Which of 12 crystals of space group Cmcm has a band gap of 3.27 eV, within 0.10 eV? The band gap is calculated with HSE06 in VASP, one candidate at a time. Structures used here come from an earlier relaxation with PBEsol.

Below, the known mean atomic mass is given for each candidate.

```
candidate  mean atomic mass (u)
NdCN2F                    40.65
CsAgO                     85.59
NiCN2                     24.68
Na2Ge2Se5                 65.12
NaNiF3                    27.74
Pt                       195.08
CsCuO2                    57.11
TaCuO3                    58.50
CsCu2Cl3                  61.06
CsLiO                     51.95
NaH2ClO                   15.29
Cs2PbO3                   86.84
```

Earlier results for crystals of space group Cmcm show that those with a higher mean atomic mass mostly have a smaller band gap, and this guides the choice. Starting with CsLiO, the band gap comes out as 2.84 eV. NdCN2F follows, as its mean atomic mass of 40.65 u is lower and the last result was too low. The result is 3.36 eV. The search is complete, since this crystal's result is within the tolerance.